To find a crystal with a maximum zone-centre phonon frequency without LO shift of 545.6 cm⁻¹ (within 10.0 cm⁻¹) among 14 crystals that contain oxygen, I ran PET-OMat-S calculations in UPET 0.3.1, one candidate after another.

The candidates' bulk moduli, from calculations done earlier, are set out in this table:

| candidate | structure | bulk modulus (GPa) |
|---|---|---|
| SrFeRu2O6 | Fm-3m | 162.87 |
| CdCo4O5 | I-4m2 | 116.75 |
| TiTaPb2O6 | P4/mmm | 171.77 |
| HfZnFe2O6 | R3 | 169.53 |
| Ti3VO8 | Cm | 165.05 |
| Zn2CdCuO4 | Amm2 | 100.21 |
| Mg3CdO4 | P-4m2 | 107.58 |
| ErSbO4 | I-4m2 | 141.06 |
| TaVO4 | P2_1/c | 205.31 |
| Sr2MnOsO6 | P4/mmm | 127.86 |
| Ba2MgTeO6 | Fm-3m | 109.73 |
| BaHfTi2O6 | R3 | 140.10 |
| MgCdCu2O4 | R3m | 111.66 |
| TiMn2SnO6 | R3 | 141.33 |

Within crystals that contain oxygen, earlier results point to a higher maximum zone-centre phonon frequency without LO shift for those with a higher bulk modulus in most cases, so I used that as a guide.

1. I started with Sr2MnOsO6, which came out at 669.1 cm⁻¹.
2. That is too high, so the next candidate had a lower bulk modulus: Zn2CdCuO4, at 100.21 GPa. It gave 545.2 cm⁻¹.

So this is the crystal in question, and the search ended after two runs.